Target: minimum direct gap of Ba2ZrPbO6 (P4/mmm) equal to 0.754 eV within 0.020 eV, varying strain along [001] under uniaxial stress. Method PBE, code SIESTA 5.4.2. The input structures are PBEsol-relaxed. There are no runs outside -1, 0, +1 and +2 %, so intermediate settings cannot be checked.

Starting at +2 % gives 0.544 eV. Too low at the extreme setting means the remaining settings are all on one side. The next run uses +1 % and returns 0.651 eV. A straight line through the last two runs hits the target at about 0.0 %. The nearest available setting is 0 %, which gives 0.761 eV. That is close enough to 0.754 eV to be within the tolerance, so no further runs are needed.